### Target maximum zone-centre phonon frequency without LO shift: a search among crystals that contain arsenic

This workflow searches 11 crystals that contain arsenic for a maximum zone-centre phonon frequency without LO shift of 342.13 cm⁻¹, accepting results within 9.00 cm⁻¹. Each candidate is calculated in turn with PBEsol in GPAW 26.7.0. The candidates and their bulk modulus, as found in earlier calculations, are as follows.

| candidate | structure | bulk modulus (GPa) |
|---|---|---|
| Al3SbAsP | P3m1 | 68.1 |
| AlInAs2 | P-4m2 | 64.4 |
| Al2InAs2N | I-4m2 | 86.0 |
| In3SbAsP | Imm2 | 54.9 |
| InAsS4 | I-4 | 18.3 |
| RbSr2AsI2 | P-6m2 | 23.4 |
| Rb2Ca2SbAs | P4mm | 20.7 |
| Al8SbAs7 | Pm | 69.3 |
| Al4AsP3 | Cm | 84.0 |
| Al2AsP | P3m1 | 79.1 |
| In4As3P | Amm2 | 59.4 |

Among crystals that contain arsenic, a higher bulk modulus has mostly gone with a higher maximum zone-centre phonon frequency without LO shift in earlier results. The search uses this to decide which candidate to try. The calculation for RbSr2AsI2, the first candidate, yields a maximum zone-centre phonon frequency without LO shift of 169.30 cm⁻¹. The result lies below the target. We therefore move to a higher bulk modulus and try Al3SbAsP (68.1 GPa), which gives 424.67 cm⁻¹. From the last two results, a linear estimate places the target at about 53.7 GPa in bulk modulus. Among those left, In3SbAsP is nearest, with 54.9 GPa, and returns 287.62 cm⁻¹. Drawing a straight line through the two most recent results points to a bulk modulus near 60.2 GPa. We therefore try In4As3P (59.4 GPa) and obtain 297.85 cm⁻¹. Since the value is too low, AlInAs2 is tried next because of its higher bulk modulus of 64.4 GPa. Its result is 346.56 cm⁻¹. The value is close enough to 342.13 cm⁻¹, so this is the crystal required.